For KInP2S7 (C2), a mean nearest-neighbour distance of 2.196 Å is targeted, with a tolerance of 0.001 Å. The biaxial strain in the (010) plane is varied, and each setting is calculated with PET-MAD-S 1.6 in UPET. The calculations are available only at the following settings: -4.5, -3, -1.5 and 0 %.

At 0 %, the result is 2.208 Å. It is known that stretching a crystal usually moves its atoms apart. With the current value too high, this fixes the side on which the next setting lies. The run at -1.5 % gave 2.196 Å. This result lies within the tolerance, so the search ends here.